Biaxial strain in the (0001) plane required for a given volume per atom of Cd2SeS (P3m1)

The aim is to find the biaxial strain in the (0001) plane at which Cd2SeS (P3m1) has a volume per atom of 25.41 Å³, within 0.07 Å³. The volume per atom is calculated with PBEsol in GPAW. Only the settings -4.5, -3, -1.5 and 0 % are accessible to the calculations.

A first calculation at 0 % gives 26.27 Å³. -1.5 % is chosen next because the value so far is too high and stretching a crystal usually gives it more volume. It gives 25.84 Å³. A straight line through the last two runs reaches the target at about -3.0 %. The nearest available setting is -3 %, which gives 25.40 Å³. This meets the target of 25.41 Å³ within the tolerance, and the search is complete after three runs.